Goal: a mean nearest-neighbour distance of 2.609 Å (within 0.003 Å) for HfSiS (P4/nmm), reached by changing the share of Si replaced by Ge. Calculations were done with PBEsol in VASP. The possible settings were 0, 25, 50, 75 and 100 %, and runs were restricted to these.

We started at 0 %, which gave 2.574 Å. After the first run at the end of the range gave too low a value, the only settings left were on one side of it. We ran 25 % next. The result was 2.583 Å. The last two runs, joined by a straight line, pointed to about 97 %. The next run was at 100 %, the nearest available setting, and gave 2.624 Å. Following a straight line through the last two points, the target should be reached near 73 %. We used 75 %, the nearest available setting, and obtained 2.608 Å. This was within the tolerance, so the search ended after four runs.